The task: among 12 crystals of space group Cm, find one with an effective hole mass of 0.542 mₑ, within 0.060 mₑ. Each candidate is calculated in turn with r2SCAN in VASP 6.6.1.

Each candidate has a known minimum direct gap. These values come from earlier calculations and are listed below.

<table>
<tr><th>candidate</th><th>minimum direct gap (eV)</th></tr>
<tr><td>ScAl2InSe6</td><td>1.476</td></tr>
<tr><td>Pb7Te3Se3S</td><td>0.803</td></tr>
<tr><td>Cd4Te3Se</td><td>0.922</td></tr>
<tr><td>In5As2P3</td><td>0.614</td></tr>
<tr><td>Zr2HfTiO8</td><td>3.507</td></tr>
<tr><td>Si13Ge</td><td>0.971</td></tr>
<tr><td>Be5HgTe6</td><td>2.208</td></tr>
<tr><td>TaNb3N4</td><td>0.827</td></tr>
<tr><td>MgTiO3</td><td>3.046</td></tr>
<tr><td>Ba4Y2ScGaSe10</td><td>1.471</td></tr>
<tr><td>ScAl2Ga2InN6</td><td>2.569</td></tr>
<tr><td>Tl3AsSe2S</td><td>0.973</td></tr>
</table>

Among crystals of space group Cm, a larger minimum direct gap mostly goes with a larger effective hole mass. Earlier results show this. We use it to pick the next candidate.

1. Candidate one is Tl3AsSe2S. Its calculated effective hole mass is 0.444 mₑ.
2. This falls short. A larger minimum direct gap should help, so Ba4Y2ScGaSe10 is tried. Its minimum direct gap is 1.471 eV, its result 0.509 mₑ.

This is within the tolerance. It is the crystal we were looking for.